We want to find, among 10 crystals that contain oxygen, one with a volume per atom of 14.0 Å³, give or take 0.2 Å³. Candidates are calculated one after another with PBE in VASP 6.6.1. For every candidate, the mean atomic mass is known in advance and is listed below.

```
candidate           mean atomic mass (u)
CaZrAl2O6 (P4/mmm)                 28.13
SrPbO3 (I4/mcm)                    68.56
TiTaO4 (I-4m2)                     48.80
NiPdH4S2O10 (P-1)                  21.85
Ag6PbO5 (I4mm)                     77.87
VIrO4 (P-42_1m)                    51.19
SrCaSn2O6 (P4/mmm)                 46.11
TiCrO4 (Cmmm)                      27.31
SrHfO3 (Pnma)                      62.82
LaLu2YO6 (R32)                     67.38
```

Previous results for crystals that contain oxygen point to a trend: a higher mean atomic mass mostly comes with a larger volume per atom. The search follows this trend. A first calculation, for CaZrAl2O6, yields a volume per atom of 10.0 Å³. The value falls short of the target, which points to a higher mean atomic mass. The next candidate is SrHfO3, with 62.82 u, giving 13.9 Å³. The result meets the target of 14.0 Å³, so this is the crystal we wanted.